### Finding the right share of Ga replaced by In for the volume per atom of AlGa3As2P2 (Pm)

The volume per atom of AlGa3As2P2 (Pm) should come to 26.308 Å³, within 0.200 Å³. The question is which share of Ga replaced by In achieves this, and PBE calculations in VASP settle it. Runs were possible at a fixed set of values, namely 0, 33.3, 66.7 and 100 %.

A first run at 66.7 % returns 24.895 Å³.

The result lies below the target. A second run, at 0 %, is needed to find the direction. It yields 22.205 Å³.

The change went the wrong way. The next run reverses course to 100 %. It returns 26.378 Å³.

The value falls within the tolerance. With three runs, the search is complete.